# Minimum direct gap of Zr2N2O (I4/mmm) as a function of biaxial strain in the (100) plane

For Zr2N2O (I4/mmm), we look for the biaxial strain in the (100) plane at which the minimum direct gap equals 1.78 eV within a tolerance of 0.01 eV. The answer is found by running LDA calculations in FLEUR at several settings. The crystal structures used here had already been relaxed with PBEsol before these calculations were run. Because runs are possible only at 0, +1, +2 and +3 %, any setting outside this list lies beyond what the data set can address.

The first run, at 0 %, gives 1.86 eV. The search began at one end of the settings, where the result turned out too high. Only one direction was left open after that, and the following run, at +2 %, gave 1.80 eV.

A straight line through the last two runs reaches the target at about +2.7 %. The nearest available setting is +3 %, and the run there gives 1.78 eV. This meets the target of 1.78 eV within the tolerance, and the search stopped after three runs in total.